We are given 13 crystals that contain lithium. We look for one whose minimum direct gap equals 2.71 eV to within 0.10 eV. Each candidate is calculated separately with mBJ in VASP. The crystal structures were relaxed beforehand with PBE. The mean atomic mass of each candidate is already known. It is listed below.

```
candidate           mean atomic mass (u)
KLi2AuO2 (I4mm)                       47
Li2NbSbO6 (R3)                        32
Li2NbBiO6 (R3)                        41
CsLi6BiO6 (R-3m)                      34
LiInPt2F8 (I422)                      55
KLiTa2O6 (R3)                         50
Li2NbAsO6 (R3)                        28
Li2NbPO6 (R3)                         23
Li3PO4 (Pnma)                         14
LiTa2AgO6 (R3)                        57
LiCuHgI4 (P222)                      111
Li2HfWS6 (R3)                         57
NaLiSe2 (P6_3/mmc)                    47
```

For crystals that contain lithium, earlier results link the mean atomic mass to the minimum direct gap. A higher mean atomic mass mostly comes with a smaller minimum direct gap. The search follows this trend.

A first calculation for KLiTa2O6 yields a minimum direct gap of 3.96 eV. Too high. Next comes LiTa2AgO6, with a higher mean atomic mass of 57 u. It yields 2.75 eV. That is close enough to 2.71 eV. This crystal is our answer.